## Adjusting strain along [11-20] under uniaxial stress to reach a target band gap in ZnS (wurtzite)

To find the strain along [11-20] under uniaxial stress that gives ZnS (wurtzite) a band gap of 2.695 eV (within 0.006 eV), we ran a series of r2SCAN calculations in Quantum ESPRESSO. Keep in mind that the geometries come from an earlier relaxation with PBEsol. For this question, the choice is limited to -3, -2, -1 and 0 %, since those are the only settings at which runs are possible.

We start at -2 %. This gives 2.736 eV. That is too high, and a single run does not tell us which way to move. A second run at -3 % gives 2.692 eV. That result is close enough to the target, and the search ends. An interpolation between the runs places an exact 2.695 eV at about -2.93 %.